**The effective hole mass of crystals of four elements: a targeted screening**

The task is to find, among 9 crystals of four elements, a crystal with an effective hole mass of 1.92 mₑ to within 0.07 mₑ. Each candidate is calculated in turn with PBEsol in VASP 6.6.1. The crystal structures used here had been relaxed beforehand with a different method, LDA. The candidates and their minimum direct gaps, known from earlier calculations, are listed below.

| candidate | minimum direct gap (eV) |
|---|---|
| YSc2Al2N5 (Imm2) | 0.81 |
| AlGaInAs3 (P3m1) | 0.31 |
| Zn3Cd2Se2S3 (R3m) | 0.80 |
| AlGaAg2Te4 (I-4) | 0.77 |
| InPb2SbO6 (P4/mmm) | 1.73 |
| Cs2In2Br3F3 (R3m) | 2.82 |
| NbInPb2O6 (P4/mmm) | 1.59 |
| ScInCdO4 (R3m) | 1.35 |
| Mg2GeSnO6 (R3) | 3.63 |

The choice of candidates was guided by earlier results for crystals of four elements, in which a larger minimum direct gap mostly came with a larger effective hole mass.

The first candidate is AlGaInAs3, whose effective hole mass comes out as 0.08 mₑ.

This is too low, so a crystal with a larger minimum direct gap comes next: Cs2In2Br3F3, whose minimum direct gap is 2.82 eV. It gives 1.24 mₑ.

Since the result lies below the target, we turn to a crystal with a larger minimum direct gap, namely Mg2GeSnO6 (3.63 eV), which yields 1.86 mₑ.

Its value matches the target of 1.92 mₑ within the tolerance, so this crystal is the one the search was looking for.